We want to find the pressure that brings the maximum atomic spin moment of Y2MnFeO6 (P-6m2) to 2.95 μB, within 0.01 μB. The maximum atomic spin moment is calculated with PBEsol, using the unnamed plane-wave code. The available settings are limited to 0, 4, 8 and 16 GPa, and no runs are possible between or beyond them.

Starting at 0 GPa, the calculation gives 3.17 μB. The starting setting sat at the edge of what is available, and the value it produced is too high. That leaves only settings on one side. Running 8 GPa next gives 3.04 μB. The straight line through the last two points crosses the target at about 13.5 GPa. Running at 16 GPa, the closest available setting, gives 2.94 μB. That is within the accepted range of the target, so the search finishes here.